Among 13 crystals of four elements, we look for one with a maximum zone-centre phonon frequency without LO shift of 318 cm⁻¹, within 20 cm⁻¹. The maximum zone-centre phonon frequency without LO shift is calculated with revPBE in SIESTA for one candidate after another. Earlier calculations give the following values of mean nearest-neighbour distance for the candidates.

| candidate | structure | mean nearest-neighbour distance (Å) |
|---|---|---|
| Y2AlSi2Sn | C2/m | 2.81 |
| GaInSbAs | R3m | 2.70 |
| LiCrAsBr | P3m1 | 2.67 |
| TiAlCoNi | Pmmm | 2.53 |
| TiAlCoCu | Pmmm | 2.55 |
| RbZr2InO6 | I-42m | 2.21 |
| CaCdSeS | Pmm2 | 2.69 |
| KLiTa2O6 | R3 | 2.03 |
| Ca2ZrSnO6 | P4/mmm | 2.23 |
| ScAlIn2O4 | P-3m1 | 2.12 |
| LiCrAsI | P3m1 | 2.73 |
| Ni3Pd2RuSi3 | Amm2 | 2.36 |
| LaMgAlAu | F-43m | 3.13 |

Earlier results for crystals of four elements show that those with a larger mean nearest-neighbour distance mostly have a lower maximum zone-centre phonon frequency without LO shift. We use this to guide the choice.

Our first candidate, Ni3Pd2RuSi3, has a maximum zone-centre phonon frequency without LO shift of 387 cm⁻¹. The value lies above the target. Moving to a larger mean nearest-neighbour distance, we calculate TiAlCoNi, whose mean nearest-neighbour distance is 2.53 Å, and get 340 cm⁻¹. This is too high, so we turn to a crystal with a larger mean nearest-neighbour distance: TiAlCoCu, whose mean nearest-neighbour distance is 2.55 Å. It gives 340 cm⁻¹. Too high, then, and so the next candidate should have a larger mean nearest-neighbour distance. We take LiCrAsBr (2.67 Å) and find 305 cm⁻¹. This is the crystal we were looking for, and the search ends here after four runs.